### Degree of spin polarisation near the Fermi level of crystals of space group P4/mmm that contain oxygen: search for a target value

Which of 9 crystals of space group P4/mmm that contain oxygen has a degree of spin polarisation near the Fermi level of 41.9 % within 2.0 %? Candidates are calculated one after the other with vdW-DF-cx in SIESTA. All calculations used geometries relaxed beforehand with PBE.

The mean atomic mass of each candidate is already known and is listed below.

\begin{tabular}{lr}
\hline
candidate & mean atomic mass (u) \\
\hline
K2IrMoO6 & 46.2 \\
Ba2TaFeO6 & 60.7 \\
La2VRuO6 & 52.6 \\
La2FeCoO6 & 48.9 \\
La2VFeO6 & 48.1 \\
La2VMnO6 & 48.0 \\
La2VCrO6 & 47.7 \\
La2CrFeO6 & 48.2 \\
La2MnFeO6 & 48.5 \\
\hline
\end{tabular}

In earlier results for crystals of space group P4/mmm that contain oxygen, mean atomic mass and degree of spin polarisation near the Fermi level mostly increase together. Candidates are chosen accordingly.

1. Starting with La2VRuO6, the result is 58.8 %.
2. The result exceeds the target. The next candidate has a lower mean atomic mass: La2FeCoO6 (48.9 u), which gives 68.3 %.
3. The result for La2FeCoO6 does not follow the trend in mean atomic mass. The search is continued with this in mind. Since the value is above the target, La2VCrO6 is chosen next for its lower mean atomic mass of 47.7 u. It yields 41.5 %.

The crystal therefore matches the target, and no further candidates are needed.